I wanted to find the biaxial strain in the (110) plane at which MnNi3 (Cu3Au type) has a maximum atomic spin moment of 2.772 μB (tolerance 0.006 μB), so I ran Quantum ESPRESSO with LDA at several settings. The settings available to me are -1.6, -0.8, 0, +0.8 and +1.6 %, and nothing in between.

At 0 %, the first result was 2.722 μB. That is too low, and from one run I couldn't tell which way to go, so I tried +1.6 % next. It gave 2.772 μB. This meets the target of 2.772 μB within the tolerance, and I ended the search after two runs.